# Determination of the pressure at which Ru4SiGe (P-6m2) attains a given mean nearest-neighbour distance

The mean nearest-neighbour distance of Ru4SiGe (P-6m2) is to be brought to 2.4931 Å, with a tolerance of 0.0008 Å, by varying the pressure. All values are obtained from MACE-MPA-0 calculations in MACE. Only a limited set of settings is available for the calculations, namely 0, 2, 4 and 6 GPa.

At 0 GPa, the calculation yields 2.4989 Å. The next setting is fixed by the observation that pressure usually brings the atoms closer together. As the present value is too high, the run is made at 4 GPa. It gives 2.4886 Å. The linear estimate from the last two runs is about 2.3 GPa. Since 2 GPa is the nearest available setting, it is chosen, and it gives 2.4936 Å. The target of 2.4931 Å is thus met within the tolerance, and the search is complete after three runs.